### A search among sheets that contain indium for a given interlayer binding energy

To find a crystal among 12 sheets that contain indium whose interlayer binding energy equals 0.36 J/m² within 0.01 J/m², we calculated the interlayer binding energy candidate by candidate using PBE+D3(BJ) in GPAW. The table below lists the layer spacing of each candidate, as known from earlier calculations.

```
candidate,form,layer spacing (Å)
In2S3,"parallel, S over S",9.62
InBiPBr,"turned 180°, Bi over Br",8.68
InPN2,"turned 180°, N over a hollow",7.22
GaInS2,"parallel, S over In",7.90
AlInO3,"parallel, O over O",7.94
GaInSe2,"parallel, Se over Se",8.86
InSe,"parallel, Se over a hollow",8.33
GaInSeS,"turned 180°, Se over In",8.07
InS,"parallel, S over S",8.81
GaInTeSe,"parallel, Te over In",8.32
InSbTeSe2,"turned 180°, Te over Se",10.36
GaInTe2,"turned 180°, Te over a hollow",8.43
```

Earlier results for sheets that contain indium show that those with a larger layer spacing mostly have a lower interlayer binding energy, and this trend guided the choice among the candidates.

For the first candidate, GaInSe2, we obtain an interlayer binding energy of 0.19 J/m². The value falls short of the target, and we therefore selected GaInS2, whose layer spacing of 7.90 Å is smaller. Its calculation gives 0.29 J/m². A straight line through the last two results puts the target at a layer spacing of about 7.23 Å. Of the candidates left, InPN2 comes nearest, with 7.22 Å. It gives 0.36 J/m². The crystal thus meets the target of 0.36 J/m² within the tolerance and is the one the search was aimed at.